## Biaxial strain in the (001) plane as a handle on the mean nearest-neighbour distance of CaMnFeP2 (I-4m2)

Let's find, for CaMnFeP2 (I-4m2), the biaxial strain in the (001) plane at which the mean nearest-neighbour distance is 2.4084 Å, allowing 0.0020 Å either way. The calculations are done with PET-OMat-S in UPET. The runs available to us cover -2, -1, 0, +1 and +2 %, and nothing in between.

At 0 %, the first calculation comes out at 2.3843 Å. Here is the reasoning. The value is too low, and stretching a crystal usually moves its atoms apart. Following that, we pick +1 % and get 2.3959 Å.

A linear estimate from the last two runs points to about +2.1 %. Taking the nearest available setting, +2 %, we get 2.4082 Å. Close enough to 2.4084 Å, and the search ends after three runs.